**Search over strain along the line at right angles to a shortest lattice vector under uniaxial stress for a target minimum direct gap of WMoS4 (single layer)**

The task was to determine at which strain along the line at right angles to a shortest lattice vector under uniaxial stress WMoS4 (single layer) has a minimum direct gap of 1.743 eV to within 0.006 eV. I answered it with PBEsol runs in VASP. In this setup, runs are possible only at 0, +1, +2 and +3 %.

The first run, at 0 %, gave 1.817 eV.

I started at the end of the available range and got a value that was too high. That leaves only the settings on one side, and I continued with +1 %, which gave 1.781 eV.

The linear estimate from the two latest runs is +2.1 %. Taking the nearest setting, +2 %, I obtained 1.740 eV.

The result lies within the tolerance of the target, so no further runs are needed.